This search uses rigid-ion Morse in LAMMPS to find the biaxial strain in the (010) plane at which SnSiO4 (Cmmm) reaches an in-plane stress of 5.4 GPa within 0.6 GPa. Runs were not possible at arbitrary settings. We could use -1, -0.5, +0.5 and +1 % and no others.

At -0.5 %, the starting point, the calculation yields -3.6 GPa. The result so far is too low. Since more stretching needs more tensile stress, the next setting should lie on the side that corrects this, so we ran +0.5 %, which gave 3.4 GPa.

A linear estimate from the last two runs puts the target at roughly +0.79 %. The nearest setting available is +1 %, and the run there yields 6.6 GPa. Neither +0.5 % nor +1 % gives a result within the tolerance, although the target of 5.4 GPa lies between them and they are neighbours among the available settings. We therefore take +1 % as the closest, with 6.6 GPa. If the result changed linearly between the two, the target would be reached at about +0.81 %.